The density of Sn4As3 (R-3m) is to reach 6.671 g/cm³ within 0.004 g/cm³. The strain along [1-100] under uniaxial stress needed is found by calculations with PBEsol in VASP. Calculations can be run at 0, +1.2, +2.4 and +3.6 % and at no other settings.

The first run, at 0 %, gives 6.729 g/cm³. The result is too high, and stretching a crystal usually lowers its density. The search therefore continues with +1.2 %, giving 6.700 g/cm³.

The last two runs, joined by a straight line, put the target near +2.4 %. At +2.4 %, the closest setting available: 6.671 g/cm³. The search is complete after three runs, as this result lies within tolerance.